Adjusting biaxial strain in the (100) plane to reach a chosen strain normal to the plane for NiPdPt2Si4 (Pm)

Runs with MACE-MPA-0 in MACE are used to pin down the biaxial strain in the (100) plane at which the strain normal to the plane of NiPdPt2Si4 (Pm) equals -0.905 %, to within 0.200 %. Runs can only be done at -2, -1, +1 and +2 %. Nothing in between is available.

The first run, at -1 %, gives 0.961 %. +2 % was chosen next because a crystal that is stretched in a plane usually gets thinner across it and the last value was too high. It comes out at -1.683 %.

A straight line through the last two runs reaches the target at about +1.1 %. The nearest setting available is +1 %, which gives -0.885 %. This meets the target of -0.905 % to within the tolerance, and the search ends.

All runs so far, in the order they were made:

| strain (%) | normal strain (%) |
|---|---|
| -1 | 0.961 |
| 2 | -1.683 |
| 1 | -0.885 |